Here is how I searched 14 crystals of four elements for a minimum direct gap of 1.087 eV, to within 0.070 eV. Each candidate was calculated separately with LDA in GPAW 26.7.0.

For each candidate, the mean nearest-neighbour distance is known from calculations done before:

\begin{tabular}{lr}
\hline
candidate & mean nearest-neighbour distance (Å) \\
\hline
Ba2ZrTiO6 (Fm-3m) & 2.154 \\
MgZn2SeS2 (I-4m2) & 2.344 \\
MgPbSeS (P-6m2) & 2.768 \\
Mg4ZnCdO6 (P-3m1) & 2.106 \\
Na2Bi2Se3S (Imm2) & 2.836 \\
Ga3InSeS3 (P3m1) & 2.401 \\
CuBiPCl (P3m1) & 2.550 \\
NaLaSn2O6 (Fm-3m) & 2.155 \\
RbKPb2Cl6 (P4/mmm) & 2.972 \\
AlGaSbAs (Pmm2) & 2.503 \\
Al2GaInP4 (P-42m) & 2.378 \\
AlGaInP3 (P3m1) & 2.376 \\
Mg3Zn2Cd3S8 (Pm) & 2.367 \\
Zn3CdSeS3 (P3m1) & 2.336 \\
\hline
\end{tabular}

I chose with one rule in mind: for crystals of four elements, earlier results show the mean nearest-neighbour distance and the minimum direct gap mostly move in opposite directions, so a larger mean nearest-neighbour distance points to a smaller minimum direct gap. The first crystal I calculated was MgZn2SeS2, which gave 1.973 eV. That was too high. I tried MgPbSeS next, with a mean nearest-neighbour distance of 2.768 Å, which is larger, and found 0.810 eV. As the last result was too low, the search moved to a smaller mean nearest-neighbour distance and took CuBiPCl (2.550 Å), giving 0.997 eV. A linear estimate from the two latest results gives a mean nearest-neighbour distance near 2.445 Å. I picked Ga3InSeS3, whose mean nearest-neighbour distance of 2.401 Å is closest, and found 1.072 eV. So this one fits, and I did not need to look further.